The pressure is sought at which InB7P8 (Pmm2) has a lattice parameter a of 3.254 Å, within 0.002 Å, using calculations with PBE+D3(BJ) in VASP. Runs could be performed at 0, 1.5, 3 and 6 GPa and at no other settings.

The initial run at 0 GPa yields 3.265 Å. It is known that pressure usually shortens the lattice parameters. As the current value is too high, the next run uses 1.5 GPa and gives 3.254 Å. This is close enough to the target, and two runs suffice.